Candidates from 11 crystals that contain silicon are calculated one by one with HSE06@PBE in GPAW until one has a minimum direct gap of 1.6 eV within 0.2 eV. The structures had been relaxed with PBEsol before these calculations. For all candidates, the mean atomic mass is known beforehand and listed below.

```
candidate      structure  mean atomic mass (u)
HfSiGe2O8           C2/m                    40
CsSi            I4_1/acd                    80
HfSiO4              C2/m                    45
Si3SnO8             Fmm2                    28
BaHg2Si2S7            Pc                    68
Si3SnC4             P3m1                    31
Si2PbC3           P6_3mc                    50
HfSi2Ge4SnO16       C2/m                    37
Si3Ge                R3m                    39
ZnSiO3               R-3                    28
Mg4Zr2SiGeN8          P1                    31
```

Previous results for crystals that contain silicon link a higher mean atomic mass mostly to a smaller minimum direct gap, and the choice is based on this.

For the first candidate, BaHg2Si2S7, the minimum direct gap is 2.9 eV. This is too high, so a crystal with a higher mean atomic mass follows: CsSi (80 u), which gives 1.6 eV. The search therefore ends here, with this crystal as the one sought.